Our aim is to find the strain along [001] under uniaxial stress at which B2PN (Cm) has a mean nearest-neighbour distance of 1.631 Å, within 0.001 Å. To this end we carry out a series of GFN1-xTB calculations in tblite 0.8.0. Here the choice is limited: a run can be performed at -2.4, -1.2, 0, +1.2 and +2.4 %, and at no other setting.

The first run, at 0 %, gives 1.628 Å.

To correct a value that is too low, we use the fact that stretching a crystal usually moves its atoms apart. It points to +1.2 % as the next setting, for which we find 1.631 Å. That falls within the tolerance, so no further runs are needed, and the search is complete after two runs.